Search for a wanted density among crystals that contain selenium

This memo describes a search among 11 crystals that contain selenium for a crystal whose density is 5.30 g/cm³, within 0.10 g/cm³. Each candidate is calculated in turn with PBE in VASP 6.6.1. The following table gives the mean atomic mass of every candidate. These values are known beforehand.

| candidate | structure | mean atomic mass (u) |
|---|---|---|
| CaSn3Se4 | Pm-3m | 89.01 |
| Ga2SeS2 | P6/mmm | 56.51 |
| Be3CdSe4 | P-4m2 | 56.92 |
| Mg2BeSeO2 | Pmmm | 28.10 |
| GaBiTe2Se | P-6m2 | 122.57 |
| TiPdSe4 | P4mm | 78.36 |
| Zr2Pd2Se | Pmmm | 94.85 |
| GaInPdSe2 | P3m1 | 89.78 |
| LaSe | rock salt | 108.94 |
| WSe4 | I-43m | 99.94 |
| Be4TeSe3 | Pm-3m | 50.07 |

The selection is guided by a trend seen in earlier results for crystals that contain selenium: a higher mean atomic mass mostly comes with a higher density.

The search begins with GaBiTe2Se. Its density is 6.55 g/cm³. Since the value is too high, the next choice is GaInPdSe2, with a lower mean atomic mass of 89.78 u. The result is 5.88 g/cm³. A straight line through the last two results puts the target at a mean atomic mass of about 61.39 u. Of the candidates left, Be3CdSe4 comes nearest, at 56.92 u, and it gives 4.71 g/cm³. A linear estimate puts the target at a mean atomic mass of about 73.49 u. Of the remaining crystals, TiPdSe4 comes closest with 78.36 u, and its calculation gives 3.65 g/cm³. The result for TiPdSe4 moved away from the target, against the rule of thumb, so the mean atomic mass does not settle the matter on its own. The search continues. Since the value is too low, the next choice is CaSn3Se4, with a higher mean atomic mass of 89.01 u. The result is 5.36 g/cm³. With this result, the search for a crystal near 5.30 g/cm³ is complete.